The magnetocrystalline anisotropy per volume of MnTe (zinc blende) as a function of biaxial strain in the (111) plane

The task is to find the biaxial strain in the (111) plane that brings the magnetocrystalline anisotropy per volume of MnTe (zinc blende) to -0.190 MJ/m³ within 0.030 MJ/m³. To this end, calculations were performed with PBEsol in GPAW 26.7.0. The available settings are limited to -1.5, -0.75, 0, +0.75 and +1.5 %, and calculations at intermediate values are not possible.

The initial run was made at 0 % and produced 0.000 MJ/m³. The result lies above the target. Since one run alone does not indicate the direction of change, a further calculation was performed at -1.5 %. It gave 0.322 MJ/m³. A linear estimate from the last two results places the target at about +0.89 %. The run was made at +0.75 %, the closest setting available, and yielded -0.113 MJ/m³. On a straight-line estimate through the last two results, the target lies at about +1.15 %. The next run was therefore made at +1.5 %, the nearest possible setting, and gave -0.200 MJ/m³. This lies within the tolerance of the target, and the search is concluded after four runs.